The question here is at which share of Ca replaced by Cd the lattice parameter b of CaCO3 (Pnma) reaches 8.31 Å, within 0.02 Å. We answer it with PBE calculations in VASP. Runs can only be done at the following settings: 0, 25, 50, 75 and 100 %.

The first run, at 25 %, gives 8.45 Å. The value is too high, but one run does not show the direction. We try 75 % next and get 8.30 Å. The target of 8.31 Å is met within the tolerance, and the search ends here. For reference, interpolation between the runs gives about 71.7 % for exactly 8.31 Å.